The question here is which pressure brings the maximum zone-centre phonon frequency without LO shift of Ba2CaTeO6 (Fm-3m) to 811.6 cm⁻¹, within 4.0 cm⁻¹. We answer it with PBEsol calculations in the unnamed code. Results can be obtained for 0, 3, 6 and 12 GPa and nothing in between.

We start at 0 GPa and get 733.3 cm⁻¹. The opening run sat at one end of the range of settings, and its value was too low. With only one direction left to explore, we move to 3 GPa, which produces 755.0 cm⁻¹. The linear estimate from the last two runs is about 10.8 GPa. The nearest setting to that is 12 GPa, and the run there gives 811.8 cm⁻¹. This is close enough to the target of 811.6 cm⁻¹, and the search stops.